Using UPET with PET-MAD-S 1.6, we determined which strain along [100] under uniaxial stress brings the mean nearest-neighbour distance of BaZr2PbO6 (P4/mmm) to 2.2427 Å, allowing a deviation of 0.0008 Å. Runs are available at -2, -1, 0, +1 and +2 % and at no other settings.

At 0 %, the calculated value is 2.2565 Å. The value obtained so far is too high. Since stretching a crystal usually moves its atoms apart, the next run was made at -2 %, which gives 2.2432 Å. With the target of 2.2427 Å now matched within the tolerance, the search ends after two runs.